The task is to find the pressure that gives TiO2 (I4_1/amd) a bulk modulus of 199.01 GPa within 1.00 GPa. Each run is a PBEsol calculation in Quantum ESPRESSO. We can run the calculations at 0, 2.5, 5 and 7.5 GPa and at no other setting.

The first run, at 0 GPa, gives 191.41 GPa. The first result, taken at the outermost setting, was under the target. The search can only move one way from there, so 2.5 GPa followed, giving 198.85 GPa. With this result inside the tolerance, the search is complete after two runs.